This record covers a search among 9 films that contain iron for a maximum atomic spin moment of 2.2 μB within 0.1 μB. The maximum atomic spin moment of each candidate was calculated individually, using r2SCAN+rVV10 in VASP. The crystal structures had been relaxed with PBEsol beforehand. From earlier calculations, the density of states near the Fermi level was available for every candidate:

| candidate | crystal structure | film | DOS within 0.2 eV of the Fermi level (states/eV per atom) |
|---|---|---|---|
| Fe3RuSi4(001) | – | 9 Å, Ru at the surface | 0.62 |
| FeB4(010) | Pnnm | 7.9 Å | 0.30 |
| FeSb2(010) | Pnnm | 6.4 Å | 0.56 |
| Fe3NiPd(001) | – | 13 Å, Pd at the surface | 0.61 |
| TiFeRu2(110) | – | 9 Å, Fe at the surface | 0.59 |
| FeCoB(110) | Fmmm | 7.1 Å | 0.60 |
| Fe3NiPt(001) | – | 13 Å, Pt at the surface | 0.60 |
| MnFeNi(110) | I4mm | 6.9 Å | 0.74 |
| FeRu(001) | Fd-3m | 5.5 Å | 1.17 |

The choice was guided by earlier results for films that contain iron, among which a higher density of states near the Fermi level mostly went with a larger maximum atomic spin moment. The initial candidate, FeCoB(110), yielded a maximum atomic spin moment of 3.0 μB. Too high. The next candidate, FeB4(010), had a lower density of states near the Fermi level (0.30 states/eV per atom) and gave 1.1 μB. A straight-line estimate through the two latest results pointed to a density of states near the Fermi level near 0.47 states/eV per atom. Among the candidates left, FeSb2(010) (0.56 states/eV per atom) was closest. Its result was 2.2 μB. This crystal fulfilled the target, 2.2 μB, and the search ended after three runs.